The task: find the pressure at which ScGaN2 (P3m1) has a minimum optical phonon frequency of 146.5 cm⁻¹, to within 0.1 cm⁻¹. We compute with PBEsol in VASP. Runs are possible at 0, 5, 10 and 15 GPa, and at no other setting.

The search begins at 0 GPa, which gives 145.9 cm⁻¹. The first run uses the extreme setting and gives a value that is too low. Only settings on one side remain, so the search moves to 10 GPa, which gives 146.8 cm⁻¹. Through the last two results, a straight line hits the target near 6.7 GPa. At 5 GPa, the nearest setting we can use, we get 146.5 cm⁻¹. This matches the target 146.5 cm⁻¹ within the tolerance, so no further run is needed. The search uses three runs.